CdGa2Se4 (I-4): solving for the isotropic strain at a wanted energy above the undeformed crystal

Calculations with PBEsol in the unnamed plane-wave code were used to find the isotropic strain at which the energy above the undeformed crystal of CdGa2Se4 (I-4) is 6 meV/atom, within 1 meV/atom. The setting can only take the values +0.75, +1.5, +2.25 and +3 %.

At +2.25 % the result is 12 meV/atom.

The last value is too high, and the energy rises as the crystal is deformed further. The next setting is therefore +1.5 %, with a result of 6 meV/atom.

That is close enough to 6 meV/atom to be within the tolerance, so no further runs are needed.